Searching crystals with the zinc-blende structure for a wanted band gap

The task is to find a crystal among 11 crystals with the zinc-blende structure whose band gap is 2.24 eV. A deviation of 0.10 eV is allowed. We calculate one candidate after another with MGGAC in VASP. The structures used here come from an earlier relaxation with r2SCAN.

For all candidates, the mean atomic mass is known in advance. It is listed below.

\begin{tabular}{lr}
\hline
candidate & mean atomic mass (u) \\
\hline
InBi & 161.90 \\
GaAs & 72.32 \\
CdTe & 120.00 \\
InAs & 94.87 \\
InSb & 118.29 \\
BeTe & 68.31 \\
InP & 72.90 \\
GaP & 50.35 \\
AlP & 28.98 \\
HgTe & 164.09 \\
BN & 12.41 \\
\hline
\end{tabular}

Among crystals with the zinc-blende structure, a higher mean atomic mass mostly goes with a smaller band gap. This is known from earlier results. It guides the choice of candidates.

1. We start with InBi. The result is 0.00 eV.
2. The result is below the target. The next candidate should have a lower mean atomic mass. We take InAs, whose mean atomic mass is 94.87 u. It gives 1.00 eV.
3. Too low. We move to a lower mean atomic mass and choose GaP (50.35 u). The result is 2.25 eV.

This crystal meets the tolerance. The search ends after three runs.